Search among crystals of three elements for a target effective electron mass

Among 13 crystals of three elements, one with an effective electron mass of 0.88 mₑ, within 0.03 mₑ, was sought. Candidates were calculated one after another with WC in FLEUR MaX-R8.1. The calculations used structures relaxed beforehand with PBE. The table below records the band gap of each candidate, taken from earlier calculations.

| candidate | structure | band gap (eV) |
|---|---|---|
| K4SnS4 | P-43m | 1.8 |
| Sc3AlO6 | R3 | 4.3 |
| Al2SbP | R3m | 0.3 |
| Ge2PbTe3 | P-3m1 | 0.5 |
| LiYF4 | R-3m | 6.8 |
| YAlN2 | I4_1/amd | 1.1 |
| ZrHfO4 | P-4m2 | 4.2 |
| Si2PbC3 | Imm2 | 0.7 |
| GaBP2 | R3m | 0.4 |
| YAlN2 | P3m1 | 1.9 |
| BaZrO3 | I4/mcm | 3.1 |
| GaBiO3 | P6_3/mmc | 1.4 |
| Pb2SbBr | P3m1 | 0.4 |

Among crystals of three elements, a larger band gap had mostly gone with a larger effective electron mass in earlier results. The search used this as a guide, within crystals of three elements only.

The first calculation, for Si2PbC3, returned 0.30 mₑ. The result lay below the target. The next candidate, BaZrO3, had a larger band gap (3.1 eV) and gave 0.50 mₑ. Too low. A larger band gap was sought, and Sc3AlO6, at 4.3 eV, gave 2.40 mₑ. Since the value exceeded the target, ZrHfO4 was chosen for its smaller band gap of 4.2 eV. Its result was 0.86 mₑ. It matched 0.88 mₑ within the tolerance, which identified it as the crystal looked for. The search took four runs.